## SnPbSeS (R3m): finding the pressure that gives a target lattice parameter c

At which pressure does the lattice parameter c of SnPbSeS (R3m) come to 20.726 Å, within 0.020 Å? We answered this with PBE calculations in VASP. Only 0, 1, 2 and 3 GPa are available as settings for the runs.

A first calculation at 2 GPa yields 20.612 Å. The current result is too low. Because pressure usually shortens the lattice parameters, the search moved to 1 GPa, which gave 20.728 Å. The result is close enough to 20.726 Å, so no further runs were needed.